The aim is to find the biaxial strain in its plane that brings the mean nearest-neighbour distance of MoTe2 (single layer) to 2.766 Å, to within 0.001 Å. Calculations use PBE in CP2K. Runs can only be done at 0, +1.5, +3 and +6 %.

The first run, at +3 %, gives 2.781 Å.

The value so far is too high. Since stretching a crystal usually moves its atoms apart, the next run uses 0 %, which gives 2.766 Å. Since this falls within the tolerance, no further run is needed.